# Finding a crystal with a specified density of states near the Fermi level among films that contain chromium

A density of states near the Fermi level of 0.34 states/eV per atom, with a tolerance of 0.02 states/eV per atom, is to be found among 11 films that contain chromium. Each candidate is calculated separately with PBEsol in Quantum ESPRESSO.

Earlier calculations provide mean nearest-neighbour distance for all candidates, as summarised below.

| candidate | crystal structure | film | mean nearest-neighbour distance (Å) |
|---|---|---|---|
| NbCrN(100) | P4/nmm | 6.0 Å | 1.99 |
| Ti2CrN3(10-10) | P-3m1 | 7.7 Å | 1.92 |
| CrPdSbAs(10-10) | – | 7 Å, As at the surface | 2.56 |
| CrO2(100) | P4_2/mnm | 4.4 Å | 1.78 |
| CrRu2Si(110) | Heusler | 6.2 Å | 2.48 |
| Sr2CrO4(001) | I4/mmm | 18.8 Å | 2.08 |
| TaCrO4(100) | Cmmm | 12.9 Å | 1.91 |
| CrMo(010) | – | 11 Å, Cr at the surface | 2.51 |
| CrMoSi2(001) | P2_1 | 14.1 Å | 2.39 |
| CrPdSiSb(10-10) | – | 7 Å, Si at the surface | 2.52 |
| CrPtTe2(11-20) | P-3m1 | 4.2 Å | 2.65 |

Earlier results for films that contain chromium indicate that those with a larger mean nearest-neighbour distance mostly have a higher density of states near the Fermi level, and the choice was guided by this.

1. A first calculation for CrMoSi2(001) yields 0.82 states/eV per atom.
2. The value is too high. A candidate with a smaller mean nearest-neighbour distance, CrO2(100) at 1.78 Å, was calculated next and yields 0.35 states/eV per atom.

This crystal is thus the one that was sought, found after two runs.